Which of 10 crystals that contain aluminium has a formation energy of -0.6379 eV/atom, within 0.0600 eV/atom? To answer this, LDA calculations are run in SIESTA 5.4.2 on one candidate after another. Earlier calculations give the volume per atom for each candidate, as shown in the following table.

| candidate | structure | volume per atom (Å³) |
|---|---|---|
| AlInAs2 | P4/mmm | 20.45 |
| Al3GaIn4Se5S3 | Pm | 25.05 |
| AlRh | CsCl type | 12.87 |
| Al5Mo | R-3c | 14.85 |
| GaAlAs2 | R-3m | 18.41 |
| TiAlO3 | R3c | 9.22 |
| ScAlGaN3 | P3m1 | 9.48 |
| Ti2Al5Ni | P2 | 14.61 |
| Al4NiAgRu2 | R-3m | 13.11 |
| Al2AuPd | Heusler | 14.57 |

Among crystals that contain aluminium, earlier results show that those with a larger volume per atom mostly also have a higher formation energy. This trend guided the choice of candidates. Starting with AlRh, the calculated formation energy is -1.1167 eV/atom. This is too low, so a crystal with a larger volume per atom is tried next: Al5Mo, whose volume per atom is 14.85 Å³. It gives -0.2477 eV/atom. A linear estimate from the two most recent results places the target near a volume per atom of 13.96 Å³. Among the crystals left, Al2AuPd, with 14.57 Å³, is closest and yields -0.6676 eV/atom. This crystal therefore meets the target of -0.6379 eV/atom, and no further candidates need to be examined.